The band gap of SrSnO3 (cubic perovskite) as a function of biaxial strain in the (111) plane

For SrSnO3 (cubic perovskite), we need the biaxial strain in the (111) plane at which its band gap comes to 1.025 eV within 0.040 eV. We find it with AM05 runs in VASP. Any run has to use one of -1.5, 0, +1.5 and +3 %.

We start at 0 % and obtain 1.291 eV. The value is above the target. With only one point, the direction is unclear, so we try −1.5 % and get 1.502 eV. Drawing a straight line through the last two points puts the target near +1.9 %. We run the closest available setting, +1.5 %, and get 1.012 eV. This lies within the tolerance of the target, so the search ends after three runs.